We wish to determine the pressure for which Zr3HfO8 (I-42m) has a lattice parameter c of 10.20 Å, allowing a tolerance of 0.01 Å. Each trial is a calculation with PBEsol, carried out in the unnamed code. Calculations are available only at the following settings: 0, 3, 6 and 12 GPa.

At 0 GPa, the initial run gives 10.35 Å. As the value found so far is too high and pressure usually shortens the lattice parameters, the search continues with 6 GPa. The result at this setting is 10.20 Å. This agrees with the target within the tolerance, and the search concludes.